We seek the strain along [1-100] under uniaxial stress at which CdSnS3 (R3m) has a uniaxial stress of 1.3 GPa, within 0.2 GPa. The calculations use PBE+D3(BJ) in VASP. We can run the calculation at -3, -1.5, +1.5 and +3 %, and at no other setting.

At +1.5 %, the first run yields 0.7 GPa. The value so far is too low. We know that more stretching needs more tensile stress. The next setting is therefore +3 %. It gives 1.4 GPa. This meets the target. The answer is +3 %, with 1.4 GPa. The search took two runs.